# Search over pressure for the elastic constant C11 of Al2Cu (I4/mcm)

At which pressure does Al2Cu (I4/mcm) have an elastic constant C11 of 152.1 GPa? Tolerance 2.0 GPa. Runs use PET-OMAD-S in UPET. We can compute at 0, 1.5, 3 and 6 GPa and at no other settings.

Initial setting 6 GPa. Got 183.8 GPa. The first run used the setting at one end of the range. Its value was too high. Only settings on one side are left, so 1.5 GPa is next. It gives 159.8 GPa. By a straight line through the last two points, the target lies at about 0.1 GPa. The run at 0 GPa, the closest setting available, gives 150.8 GPa. This is within the tolerance of the target. The search ends.